**Screening crystals of space group C2/m for a specified band gap**

The question in this section is which of 12 crystals of space group C2/m has a band gap of 4.0 eV, to within 0.2 eV. The band gap was calculated one candidate at a time with HSE06@PBE in GPAW. Before these calculations, the structures were relaxed using a different method, PBE. The mean atomic mass was already available for all the candidates and is listed below.

| candidate | mean atomic mass (u) |
|---|---|
| Ba2LaNbO6 | 60.25 |
| K4LiGaF8 | 27.50 |
| Si3GeO8 | 23.74 |
| HfZnO3 | 58.37 |
| Pb8Te7Se | 164.36 |
| Mg6ZnGeSe8 | 57.23 |
| Mg2As2O7 | 28.22 |
| In2Si2O7 | 36.16 |
| YAlO3 | 32.78 |
| LuInO3 | 67.56 |
| Mg3Zn2Be3S8 | 30.45 |
| K4LiInF8 | 30.72 |

Among crystals of space group C2/m, previous results show that the band gap is mostly smaller where the mean atomic mass is higher, so the choice was guided by the mean atomic mass.

First, K4LiInF8 was calculated, and the result is 6.3 eV. Since the result is too high, I moved to Ba2LaNbO6, whose mean atomic mass is higher at 60.25 u, and this gives 5.0 eV. A linear estimate based on the last two results suggests a mean atomic mass of about 82.97 u. Of the remaining crystals, LuInO3 (67.56 u) lies nearest to this, and its result is 4.1 eV. Since this is within the tolerance, the search ended here with the crystal that was being looked for, having needed three runs.